A volume per atom of 24.53 Å³, within 0.10 Å³, is targeted for GeSb2Se4 (I-4m2) by varying the pressure. All runs were made in Quantum ESPRESSO 7.5 with PBEsol. Apart from 0, 2, 4, 6 and 8 GPa, no settings are accessible to the runs.

A first calculation was made at 0 GPa, giving 25.40 Å³. The value so far is too high. Since pressure lowers the volume per atom, the next run uses 2 GPa, which gives 24.59 Å³. This falls within the tolerance, so the search is complete after two runs.